We search for the pressure that brings the bulk modulus of K (bcc) to 11.2 GPa. The tolerance is 0.9 GPa. All runs use PBEsol in Quantum ESPRESSO 7.5. The runs are limited to 0, 2, 4 and 6 GPa.

We start at 0 GPa. The result is 4.2 GPa. The first run sat at the edge of the available settings. Its value came out too low. All remaining candidates lie on one side, and 2 GPa is next. It yields 10.8 GPa. This result meets the target. The search stops after two runs.